At which pressure does the lattice parameter a of CuAg2Sn (Pmm2) reach 4.6770 Å, to within 0.0200 Å? Calculations with PBE in VASP 6.6.1 can answer that. The calculations can only be run at a fixed set of settings: 0, 5, 10, 15 and 20 GPa.

At 15 GPa, the starting point, the result is 4.5296 Å.

It is well established that pressure usually shortens the lattice parameters. Given that the current value is too low, 5 GPa is the natural next choice, and it yields 4.6411 Å.

By a linear estimate from the last two runs, the target lies near 1.8 GPa. The run at 0 GPa, the nearest setting available, gives 4.7177 Å.

The two neighbouring settings 0 GPa and 5 GPa straddle the target of 4.6770 Å, but neither result is close enough to count. The smaller miss belongs to 5 GPa, with 4.6411 Å. Joining the two results with a straight line puts the target at about 2.7 GPa.